# Among single layers that contain nitrogen: a crystal with a target electron affinity

For 10 single layers that contain nitrogen, an electron affinity of 2.666 eV is sought, within 0.090 eV. One candidate at a time is calculated, using HSE06@PBE in GPAW. A separate method, PBEsol, was used earlier to relax the structures.

The band gap of each candidate is known from earlier calculations. The values are listed below.

| candidate | band gap (eV) |
|---|---|
| AlB3N4 | 5.131 |
| B3PN2 | 2.964 |
| ZrBrN | 2.850 |
| B3P2N | 1.515 |
| AlN | 4.084 |
| Al3P2N | 2.712 |
| AlBN2 | 4.604 |
| ZrIN | 1.710 |
| Al3BN4 | 4.152 |
| Ga3P2N | 2.166 |

It has been found for single layers that contain nitrogen that, where the band gap is larger, the electron affinity is mostly smaller. This guides the search. The search begins with AlB3N4. It gives 1.283 eV. The result is too low. A smaller band gap is therefore sought. B3PN2 is chosen (2.964 eV), and it gives 2.097 eV. This is too low. So a crystal with a smaller band gap is taken next: Ga3P2N, with 2.166 eV. It gives 3.175 eV. From a straight line through the last two results, about 2.543 eV is expected for the band gap. Al3P2N is nearest among those left, with 2.712 eV. It gives 2.522 eV. Among the untried candidates, none has a band gap between 2.166 eV and 2.712 eV. This interval is where the wanted crystal is expected, given the results so far and the search rule. The search is therefore ended without a hit. The closest value was 2.522 eV, for Al3P2N.